Finding the biaxial strain in its plane that gives LaYTe6 (single layer) the wanted work function

My target is a work function of 5.06 eV for LaYTe6 (single layer), with a tolerance of 0.02 eV. I vary the biaxial strain in its plane and calculate each setting with PBEsol in VASP. Runs are possible only at 0, +0.75, +1.5 and +3 %, so the answer has to come from these settings.

At 0 % I get 4.91 eV.

First run: extreme setting, value too low. Remaining settings lie on one side. Run at +1.5 % gives 5.07 eV.

That is close enough to the target of 5.06 eV, and the search ends here.